Aim: find the biaxial strain in the (10-10) plane at which BaZrN2 (R-3m) has a density of 6.77 g/cm³, within 0.02 g/cm³. Calculations with r2SCAN in VASP 6.6.1. Runs can be set up at -1.6, -0.8, 0, +0.8 and +1.6 %. Intermediate settings are not possible.

The first calculation, at +1.6 %, yields 6.53 g/cm³. Current value: too low. Since stretching a crystal usually lowers its density, the next setting is 0 %. Result: 6.69 g/cm³.

Straight-line estimate: -0.80 %. Next run at the nearest available setting, -0.8 %. Result 6.77 g/cm³. That meets the target 6.77 g/cm³ within tolerance. Search stopped after three runs.